The aim is to find the biaxial strain in the (001) plane at which V2Cd2O7 (C2/m) has a minimum direct gap of 2.86 eV, within 0.02 eV. Each run is an r2SCAN calculation in VASP. A run can be set up at -3.6, -2.4, -1.2 and 0 %, but not at any other setting.

Starting at 0 %, the calculation gives 3.04 eV.

The first run used a setting at one end of the range, and its result was too high. Only settings on one side of it remain. The next run uses -2.4 % and gives 2.90 eV.

Drawing a straight line through the last two results puts the target near -3.1 %. The next run is at -3.6 %, the nearest setting available, and gives 2.80 eV.

The target of 2.86 eV lies between the results for -3.6 % and -2.4 %, which are neighbouring settings. Neither result is within the tolerance. The closer one is -2.4 %, with 2.90 eV. A straight line between the two results reaches the target at about -2.9 %.

The runs above are gathered in one table, in the order of calculation.

| strain (%) | minimum direct gap (eV) |
|---|---|
| 0 | 3.04 |
| -2.4 | 2.90 |
| -3.6 | 2.80 |